Find the biaxial strain in the plane normal to [001] for which the volume per atom of KMgF3 (cubic perovskite) equals 13.65 Å³, within 0.03 Å³. The calculations use PBE and run in the unnamed code. The allowed settings are 0, +0.6, +1.2, +1.8 and +3 %. We cannot run a calculation at any other setting.

Start with 0 %. The calculation returns 13.33 Å³. The value so far is too low. We know that stretching a crystal usually gives it more volume. So the next setting is +1.2 %, on the side this points to. It gives 13.55 Å³. Fit a straight line to the last two points. The target falls at about +1.75 %. So the next run is at +1.8 %. It gives 13.66 Å³. The run at +1.8 % gives 13.66 Å³, within the tolerance. The answer is +1.8 %, found after three runs.